Which of 9 crystals of space group Cmmm has a minimum direct gap of 2.06 eV, within 0.08 eV? The minimum direct gap is calculated with rev-vdW-DF2 in CP2K, one candidate at a time. Values of volume per atom for the candidates are known from earlier calculations and are given in the following table.

| candidate | volume per atom (Å³) |
|---|---|
| GeSn3O8 | 12.0 |
| PbBrCl | 36.8 |
| Hf3GeO8 | 11.7 |
| ZrHfO4 | 12.6 |
| SnBrCl | 35.1 |
| ZrSiO4 | 10.5 |
| HfSiO4 | 10.2 |
| HfSnO4 | 12.6 |
| CaBrCl | 30.6 |

For crystals of space group Cmmm, a larger volume per atom has mostly been found together with a larger minimum direct gap in earlier results. The next candidate was selected on this basis. First run, PbBrCl: minimum direct gap 2.86 eV. To bring the value down, CaBrCl is calculated (volume per atom 30.6 Å³, smaller): 4.66 eV. Departure from the rule of thumb at CaBrCl: the result moved away from the target. More than the volume per atom is involved. The search is continued. To bring the value down, HfSiO4 is calculated (volume per atom 10.2 Å³, smaller): 2.02 eV. This matches the target within the tolerance, and the search ends with this crystal.